We wish to determine the pressure that brings the lattice parameter c of Ca5Se4O (I4/mmm) to 27.68 Å, to within 0.05 Å. The calculations are made in UPET with PET-OMat-S+D3(BJ). The available settings are limited to 0, 2, 4 and 8 GPa, and the answer must be sought among these.

A first calculation is made at 0 GPa. The result is 28.12 Å. The current value is too high. From physics we expect the following: pressure usually shortens the lattice parameters. Following this, we continue with 4 GPa and obtain 27.58 Å.

Since the results at 0 GPa and 4 GPa enclose the target, the next run is at 2 GPa, between the two. The result is 27.84 Å. The search ends without a setting that meets the tolerance. The target of 27.68 Å lies between the results for 2 GPa and 4 GPa, which are neighbouring settings, but neither result is close enough. The closer of the two is 4 GPa, with 27.58 Å. A straight line between the two results reaches the target at about 3.2 GPa.